Identifying, among crystals of three elements, a crystal with a specified Fermi velocity

Among 12 crystals of three elements, a crystal is sought with a Fermi velocity of 11.17 ×10⁵ m/s, within a tolerance of 0.30 ×10⁵ m/s. The Fermi velocity of each candidate is calculated in turn with PBE+SOC, using VASP. Relaxation of the crystal structures was carried out in advance with PBEsol. For each candidate, the mean atomic mass is already available and is listed below.

| candidate | mean atomic mass (u) |
|---|---|
| GeSn2C (R3m) | 80.5 |
| GeSn2C (Pmm2) | 80.5 |
| InCuAu (half-Heusler) | 125.1 |
| WSiGe (I4mm) | 94.9 |
| GePb2C (R3m) | 124.8 |
| InAgAu (half-Heusler) | 139.9 |
| Si2GeC (R3m) | 35.2 |
| BSbN2 (P3m1) | 40.1 |
| SrPtSb (P-6m2) | 134.8 |
| Ti2AuPd (Pmm2) | 99.8 |
| ZrMoN2 (P-3m1) | 53.8 |
| InAuPd (half-Heusler) | 139.4 |

For crystals of three elements, earlier results suggest that a higher mean atomic mass usually accompanies a higher Fermi velocity, and the candidates are chosen with this in mind.

The search begins with InCuAu, whose Fermi velocity is calculated to be 10.73 ×10⁵ m/s. Since the value falls short of the target, the next candidate should have a higher mean atomic mass. The choice falls on SrPtSb (134.8 u), which gives 5.95 ×10⁵ m/s. With SrPtSb, the result moves away from the target, in contrast to what the rule of thumb suggests. Since the mean atomic mass is clearly not decisive by itself, the search is continued. Being too low, this value points to a crystal with a higher mean atomic mass. InAgAu, with 139.9 u, is calculated next and gives 11.07 ×10⁵ m/s. After three runs, InAgAu is found to meet the target, with 11.07 ×10⁵ m/s.